The goal is a mean nearest-neighbour distance of 2.6233 Å for ScTaAl2 (Pmn2_1), within 0.0030 Å. We change the biaxial strain in the (001) plane and calculate the mean nearest-neighbour distance with PBEsol, using VASP 6.6.1. The available settings are -2, -1, 0, +1 and +2 %. No other values can be used.

The search starts at +2 %, with a result of 2.6657 Å. With +1 % we get 2.6507 Å. We chose this setting because the last value was too high and stretching a crystal usually moves its atoms apart.

A straight line through the last two points crosses the target near -0.8 %. The closest setting we can run is -1 %. It gives 2.6236 Å. This lies within the tolerance. The search took three runs.

Here are all the runs, listed in the order in which they were done.

| strain (%) | mean nearest-neighbour distance (Å) |
|---|---|
| 2 | 2.6657 |
| 1 | 2.6507 |
| -1 | 2.6236 |